The aim is to find the biaxial strain in the (0001) plane at which the density of ZrHf3Nb2N6 (P3m1) reaches 10.901 g/cm³, within 0.010 g/cm³. Calculations with PET-MAD-S 1.6 in UPET 0.3.1 are used to answer this. At settings other than -3, -2, -1 and 0 %, no runs could be done.

The search begins at −3 %, and the result there is 11.080 g/cm³. Up to this point the value was too high. It is known that stretching a crystal usually lowers its density, so the search moved to −1 % and obtained 10.901 g/cm³. The difference from the target is within the tolerance, and the search was complete after two runs.